Using PBE in CP2K 2026.2, we searched for the biaxial strain in the (001) plane giving a mean nearest-neighbour distance of 2.5345 Å for Al3GaSb2P2 (P-4m2), to within 0.0010 Å. Only the settings 0, +1, +2 and +3 % were accessible to the calculations.

Starting at 0 %, we obtained 2.5167 Å. The value was too low. Since stretching a crystal usually moves its atoms apart, the next run used +1 %, which gave 2.5259 Å.

Following a straight line through the previous two runs to about +1.9 %, we ran at the nearest setting, +2 %, and obtained 2.5352 Å. At +2 %, with 2.5352 Å, the target of 2.5345 Å was met. The search took three runs.